We ask at which pressure the maximum atomic spin moment of MnFeNi6 (P4/mmm) reaches 3.157 μB, within 0.005 μB, and answer this with PBEsol calculations in VASP. Runs are available at 0, 2, 4 and 8 GPa and at no other settings.

At 0 GPa, the starting point, the result is 3.182 μB. Because the first run was already at a limit of the range and came out too high, the remaining choices all fall on one side. 4 GPa was next in line and produced 3.127 μB. Following a straight line through the two most recent runs, we expect the target around 1.8 GPa. At 2 GPa, the nearest available setting, we obtain 3.155 μB. This is close enough to 3.157 μB to satisfy the tolerance, and the search stops at this point.